Calculations with PET-OMAD-S+D3(BJ) in UPET 0.3.1 are used to locate the strain along [100] under uniaxial stress at which the mean nearest-neighbour distance of Mg7ZnO8 (Cmmm) equals 2.082 Å to within 0.001 Å. Runs are available only at -2.25, -1.5, -0.75 and 0 %.

Run 1 at 0 %: 2.088 Å.

The result so far is too high. Since stretching a crystal usually moves its atoms apart, the next run uses -0.75 %, which gives 2.081 Å. The result matches the target of 2.082 Å within the tolerance, so the search stops after two runs.